Goal: an effective electron mass of 0.08 mₑ, within 0.01 mₑ, among 12 crystals of space group R3m. Method: PBE in SIESTA, applied to one candidate after another.

For each candidate, earlier calculations provide the minimum direct gap. These values are collected below.

```
candidate    minimum direct gap (eV)
Ge2SnN4                        0.373
K4ZnSbAs                       0.832
Cd5SeS4                        0.768
Si4SnC5                        2.700
Sc3AlGaN5                      1.561
Si7GeC8                        2.464
Ga5As2P3                       0.828
NaCuBrCl                       1.516
HgPb3Te4                       0.848
Al3Ga2As3P2                    1.045
Ga5In2P7                       0.797
Mg4CdS5                        2.369
```

For crystals of space group R3m, minimum direct gap and effective electron mass tend to rise together. A larger minimum direct gap mostly means a larger effective electron mass. This trend steers the search. The first candidate is Si4SnC5. Its effective electron mass comes out as 0.38 mₑ. The result is too high. Cd5SeS4 has a smaller minimum direct gap, namely 0.768 eV. It comes out at 0.11 mₑ. The linear estimate from the last two results is a minimum direct gap of about 0.553 eV. Among the remaining candidates, Ge2SnN4 is nearest, with 0.373 eV. The result is 0.09 mₑ. The target was 0.08 mₑ. This crystal meets it, so the search stops here.